We want to find the biaxial strain in the (10-10) plane at which TiCoSn (P6_3/mmc) has a density of 8.22 g/cm³, give or take 0.01 g/cm³. To find it, we run PET-OMAD-S in UPET. We can only run the calculation at a fixed set of settings, namely 0, +0.5, +1 and +1.5 %.

Our first setting is 0 %, and it gives 8.30 g/cm³. The current value is too high. It is known that stretching a crystal usually lowers its density. Following that, the next setting is +0.5 %, with a result of 8.26 g/cm³.

Using a straight line through the two latest runs, we'd expect the target at about +1.00 %. We run the nearest setting, +1 %, and get 8.22 g/cm³. That meets the target of 8.22 g/cm³ within the tolerance. The search took three runs in total.

The table below gathers the runs we just walked through, listed in the order they were done.

| strain (%) | density (g/cm³) |
|---|---|
| 0 | 8.30 |
| 0.5 | 8.26 |
| 1 | 8.22 |